# How to set the biaxial strain in the (001) plane so that TiNb2WO8 (Pm) reaches a chosen density

To find the biaxial strain in the (001) plane that brings the density of TiNb2WO8 (Pm) to 6.513 g/cm³ (within 0.006 g/cm³), I ran a series of PBE calculations with VASP 6.6.1. For this one, runs can be done at -0.8, 0, +0.8 and +1.6 % and nowhere in between.

The run at 0 % is the starting point, and it yields 6.552 g/cm³. At this point the result is too high. The physics helps here: stretching a crystal usually lowers its density. So +1.6 % is the sensible next step, and it returns 6.475 g/cm³. Drawing a straight line through the last two points puts the target near +0.81 %. The closest setting I can use is +0.8 %, and it gives 6.512 g/cm³. That meets the target within the tolerance, and the search ends here.